## Finding the biaxial strain in the (001) plane that gives EuBi2BrO4 (P4/mmm) a prescribed volume per atom

The volume per atom of EuBi2BrO4 (P4/mmm) is to be brought to 18.84 Å³, with a tolerance of 0.06 Å³, by varying the biaxial strain in the (001) plane. All values are obtained from PET-OMat-S calculations in UPET 0.3.1. It is assumed that runs are possible at -2.4, -1.2, 0, +1.2 and +2.4 % and at no other settings.

A first run is made at +2.4 %, and a value of 19.03 Å³ is obtained. The next setting is fixed by the observation that stretching a crystal usually gives it more volume. As the present value is too high, the run is made at 0 %. It gives 18.47 Å³. A straight line through the last two runs reaches the target at about +1.6 %. The nearest available setting is +1.2 %, which gives 18.73 Å³. The search is ended without success. Although 18.84 Å³ is bracketed by the results for +1.2 % and +2.4 %, both lie outside the tolerance. The best available setting is +1.2 %, with 18.73 Å³, while interpolation suggests that the target would be reached at about +1.6 %.

For reference, every run is summarized below in the order of execution.

\begin{tabular}{lr}
\hline
strain (\%) & volume per atom (Å³) \\
\hline
2.4 & 19.03 \\
0 & 18.47 \\
1.2 & 18.73 \\
\hline
\end{tabular}